**Choosing the biaxial strain in the (010) plane for HfWO5 (Pmn2_1) to reach a set in-plane stress**

For HfWO5 (Pmn2_1), the aim is an in-plane stress of -4.723 GPa within 0.400 GPa. The biaxial strain in the (010) plane is varied, and each setting is calculated with LDA in VASP 6.6.1. Only the settings -1, -0.5, +0.5 and +1 % were available for the runs.

The first run, at -0.5 %, gives -2.284 GPa.

Because more stretching needs more tensile stress, a result that is too high tells us which side of the range to try next. We therefore choose -1 % and obtain -4.691 GPa.

This is within the tolerance of the target, so the search ends here.